The aim here is to find the pressure at which the maximum zone-centre phonon frequency without LO shift of ZrO2 (fluorite) reaches 721 cm⁻¹, within 1 cm⁻¹. Calculations with rigid-ion Morse in LAMMPS provide the answer. Runs are available at 0, 2, 4 and 6 GPa and at no other settings.

The first run, at 0 GPa, gives 714 cm⁻¹.

Since the opening run was already at an extreme setting and fell short, the search could only move in one direction from there. It turned next to 2 GPa, which yields 721 cm⁻¹.

The result sits close enough to the target to count as a hit, and the search finishes after two runs.